To find which of 10 crystals that contain magnesium has a minimum direct gap of 0.75 eV within 0.10 eV, I calculated the minimum direct gap for one candidate at a time with LDA in FLEUR. Before these calculations, the structures had been relaxed with a different method, HSE06. The mean atomic mass is already known for every candidate, as listed below.

| candidate | mean atomic mass (u) |
|---|---|
| Mg2GaAgTe4 (I-42m) | 92 |
| MgPbP2 (I-42d) | 73 |
| MgCdS2 (P3m1) | 50 |
| La2MgSiO6 (R-3) | 43 |
| MgSiO3 (Cmcm) | 20 |
| MgPb2S3 (P-3m1) | 89 |
| Ba2MgS3 (P-3m1) | 66 |
| Mg2SeS (P-4m2) | 40 |
| MgWN2 (P6_3/mmc) | 59 |
| Sr2MgS3 (P-3m1) | 49 |

A rule of thumb from earlier work on crystals that contain magnesium: where the mean atomic mass is higher, the minimum direct gap is mostly smaller. This guides the choice here.

For Ba2MgS3, the first one tried, the minimum direct gap is 2.31 eV. The result is above the target, so I moved to a crystal with a higher mean atomic mass, namely MgPb2S3 (89 u). That gives 0.73 eV. So this crystal is the one, found after two runs.